The aim is the strain along [001] under uniaxial stress that brings the uniaxial stress of LaTa3O9 (C2/m) to -1.5 GPa, within 0.3 GPa. Calculations with PBEsol in VASP answer this. Calculations are available only at -1.6, -0.8, +0.8 and +1.6 %.

The calculation at +1.6 % comes first and gives 3.0 GPa. As more stretching needs more tensile stress and the result so far is too high, the search moves to -0.8 %, giving -1.4 GPa. This is within tolerance of the target, and the search ends.